## Searching among crystals that contain indium for a target band gap

The task is to find, among 13 crystals that contain indium, a crystal with a band gap of 1.26 eV, within 0.09 eV. Candidates are calculated one after another with rev-vdW-DF2 in VASP 6.6.1. The geometries entering these calculations come from an earlier relaxation with PBEsol. For all candidates, the mean atomic mass is known in advance:

```
candidate            mean atomic mass (u)
In2Cu (Cmmm)                           98
GaInC3N6 (R3c)                         28
In2C3N6 (R-3c)                         32
Sc4AlGa2InN8 (P2/m)                    36
Sc2AlIn3N6 (Cm)                        45
InTlTe2 (I4/mcm)                      144
GaIn5N6 (Cm)                           61
ScInO3 (P6_3/mmc)                      42
ScAlInN3 (P3m1)                        38
In2AuPd2 (P3m1)                       128
ZrHf2In3C6 (P2/m)                      72
InMo4S8 (F-43m)                        58
Zr2HfIn3C6 (Pm)                        65
```

Since earlier results for crystals that contain indium show that a higher mean atomic mass mostly comes with a smaller band gap, the candidates are chosen with this in mind.

The search opens with In2C3N6. Its band gap is 2.16 eV.

Since the value lies above the target, Zr2HfIn3C6 follows, with its higher mean atomic mass of 65 u. It yields 0.00 eV.

From the last two results, a linear estimate places the target near a mean atomic mass of 46 u. Sc2AlIn3N6, with 45 u, is the nearest candidate left and gives 1.27 eV.

This agrees with the target of 1.26 eV within the tolerance, which identifies the crystal sought after three runs.